# Pressure as a means of setting the minimum direct gap of Al2InF9 (P4/mmm)

Calculations with PBE in GPAW are used to locate the pressure at which the minimum direct gap of Al2InF9 (P4/mmm) reaches 5.8 eV to within 0.1 eV. The calculations start from structures that had been relaxed with PBEsol. Runs are limited to 0, 1.5, 3 and 6 GPa, and no intermediate settings are available.

At 0 GPa, the starting point, the result is 5.3 eV. At the extreme setting used first, the value was too low. Settings on one side are therefore the only ones left, and 3 GPa was tried next. It gave 5.6 eV. From the last two runs, a linear estimate puts the target at roughly 5.0 GPa. The run at 6 GPa, the nearest available setting, gives 5.8 eV. The deviation from the target is now within the tolerance. In all, three runs were made.